The search runs over 13 crystals that contain magnesium. The target minimum optical phonon frequency is 82 cm⁻¹, within 3 cm⁻¹. One candidate at a time gets a PET-OMat-S calculation in UPET 0.3.1.

We start from what earlier calculations give us. That is the bulk modulus of every candidate, listed below.

```
candidate           bulk modulus (GPa)
Mg2VAlO6 (Cc)                    104.2
MgCd2Se2S (P3m1)                  63.4
MgCd2HgS4 (P3m1)                  52.7
Mg3CdO4 (Cm)                     105.7
Mg4Te2SeS (P3m1)                  39.5
LiMgPdSn (F-43m)                  73.1
Li5MgP (P4/mmm)                   22.9
MgCuP (P-62m)                     94.9
MgZn4Se5 (R3m)                    53.0
Mg5TeSe4 (I-4m2)                  41.9
MgCdSeS (Pmm2)                    48.8
Mg3Ag2Te4 (P-43m)                 37.9
MgHg5Te3Se3 (P3m1)                36.3
```

Earlier results give us a hint for crystals that contain magnesium. Those with a higher bulk modulus mostly have a higher minimum optical phonon frequency as well. We let this guide the choice.

1. Take MgCdSeS first. It gives 64 cm⁻¹.
2. Below target. We go to MgCd2Se2S, with its higher bulk modulus of 63.4 GPa, and get 45 cm⁻¹.
3. That is a step back. MgCd2Se2S moved away from the target, against the trend. So the bulk modulus alone does not decide it. We fell short. So we pick MgCuP, which has a higher bulk modulus of 94.9 GPa. The result is 81 cm⁻¹.

This meets 82 cm⁻¹ within the tolerance. So the search has found its crystal.